Which of the crystals of space group P-3m1 has the wanted maximum atomic spin moment

There are 10 crystals of space group P-3m1 to choose from. We look for one with a maximum atomic spin moment of 0.414 μB, within 0.090 μB, calculating one candidate at a time with PBEsol in Quantum ESPRESSO 7.5. The density of states near the Fermi level of each candidate has been calculated before. The table that follows reports these results.

| candidate | DOS within 0.2 eV of the Fermi level (states/eV per atom) |
|---|---|
| ZrCrN2 | 0.355 |
| VCrAs2 | 0.703 |
| NiRh2 | 1.593 |
| ZrCrSb2 | 0.614 |
| Na2CuO2 | 0.421 |
| CrPdSb2 | 0.657 |
| VFeAs2 | 0.927 |
| VMnP2 | 0.733 |
| Nb2CrCN2 | 0.344 |
| Li2FeO2 | 0.343 |

Among crystals of space group P-3m1, a higher density of states near the Fermi level has in earlier results mostly gone together with a smaller maximum atomic spin moment. The search draws on this tendency. We begin with Na2CuO2, which gives 0.536 μB. The result exceeds the target. We therefore turn to ZrCrSb2, whose density of states near the Fermi level of 0.614 states/eV per atom is higher. Its value is 2.790 μB. Against the rule of thumb, ZrCrSb2 lies further from the target than before. The density of states near the Fermi level is therefore not the only influence. The search goes on. Since the value is too high, the next candidate should have a higher density of states near the Fermi level. For VFeAs2 (0.927 states/eV per atom), the result is 1.465 μB. Too high a result points to a crystal with a higher density of states near the Fermi level. The choice is NiRh2, with 1.593 states/eV per atom. It yields 0.465 μB. The tolerance is satisfied. The search ends with this crystal.